# Search over pressure for a set density in Zr (hcp)

Runs with PET-OMAD-S in UPET are used to pin down the pressure at which the density of Zr (hcp) equals 7.039 g/cm³, to within 0.030 g/cm³. Only 0, 2, 4 and 8 GPa are on offer as run settings.

First run at 0 GPa: 6.745 g/cm³.
Current result too low. Physically, pressure raises the density. That points towards 4 GPa, which returns 7.042 g/cm³.
Inside the tolerance, so no further runs are needed. Two runs in all.